LDA calculations in CP2K are used to find the pressure at which the mean nearest-neighbour distance of PbTe (rock salt) equals 3.176 Å to within 0.003 Å. Runs are available at 0, 1, 2 and 3 GPa and at no other settings.

At 2 GPa, the starting point, the calculation yields 3.137 Å. The value obtained so far is too low. Since pressure usually brings the atoms closer together, the next run uses 0 GPa, which gives 3.176 Å. With this result inside the tolerance, we stop after two runs.